The question was which of 9 crystals of space group I4/mmm has an effective electron mass of 0.495 mₑ, within 0.010 mₑ. The effective electron mass was calculated with PBEsol in VASP, for one candidate at a time. For each candidate the band gap was known beforehand from earlier calculations, as shown in the following table.

```
candidate,band gap (eV)
Rb3Ca2Cl7,4.90
CsAuBr3,0.36
K5NaAu2O2,0.64
K2CdCl4,3.22
Na2MgF4,5.84
KCuO,1.22
Ba3Sc2O5F2,3.99
SrTa2Bi2O9,2.13
Cs4NaLiSb2Cl12,1.03
```

In the search, use was made of earlier results for crystals of space group I4/mmm, which show that a larger effective electron mass is mostly found together with a larger band gap.

The first calculation was done for CsAuBr3 and gave an effective electron mass of 0.119 mₑ. Too low, so the search moved to a larger band gap, choosing Ba3Sc2O5F2 at 3.99 eV. It gave 0.720 mₑ. The last two results, joined by a straight line, reach the target at a band gap of about 2.63 eV. The candidate nearest to this, SrTa2Bi2O9 (2.13 eV), gave 0.412 mₑ. By a linear estimate through the last two results, the target lies at a band gap of about 2.63 eV. Among the remaining candidates, K2CdCl4 is closest, at 3.22 eV, and gave 0.489 mₑ. The tolerance is met, so this is the crystal that was being looked for.